Screening point defects in crystals that contain sulfur for a given change in volume per atom

This section describes how I searched 11 point defects in crystals that contain sulfur for a change in volume per atom of −3.124 % (within 0.200 %), computing the change in volume per atom for each candidate in turn with rVV10 in the unnamed plane-wave code.

The table below gives the distance to the site's neighbours of every candidate, taken from earlier calculations.

| candidate | crystal structure | defect | mean distance to neighbours (Å) |
|---|---|---|---|
| Ge2SeS | Pmn2_1 | N-doped, cell of 32 atoms | 1.9628 |
| Ge4TeSeS2 | Pm | 25% N | 1.9615 |
| WMoTe2S2 | P-6m2 | P-doped, cell of 24 atoms | 2.4862 |
| MoS2 | P6_3/mmc | Ga-doped, cell of 24 atoms | 2.4830 |
| SnS2 | CdI2 type | Ru-doped, cell of 27 atoms | 2.4232 |
| GeSnSeS | Pm | In-doped, cell of 32 atoms | 2.7582 |
| Mo4Te5S3 | Cm | 16.7% As | 2.5824 |
| Al4Se3S | P3m1 | Ge-doped, cell of 32 atoms | 2.5734 |
| ZrS3 | P2_1/m | 12.5% V, +2% biaxial strain in the (001) plane | 2.5690 |
| GaS | P6_3/mmc | Cd-doped, cell of 32 atoms | 2.5371 |
| AlGa7Se5S3 | P3m1 | In-doped, cell of 48 atoms | 2.5922 |

Earlier results for point defects in crystals that contain sulfur show that those with a larger distance to the site's neighbours mostly have a larger change in volume per atom. I used this to guide the choice of the next candidate.

The change in volume per atom of Mo4Te5S3 with 16.7% As, the first candidate, is −0.142 %. Because this is too high, I picked N-doped Ge2SeS next, with a smaller distance to the site's neighbours (1.9628 Å). The calculation yields −1.282 %. The value is above the target. Moving to a smaller distance to the site's neighbours, I calculated Ge4TeSeS2 with 25% N, whose distance to the site's neighbours is 1.9615 Å, and found −3.192 %. That is within the tolerance of the target, and I stopped the search at this crystal.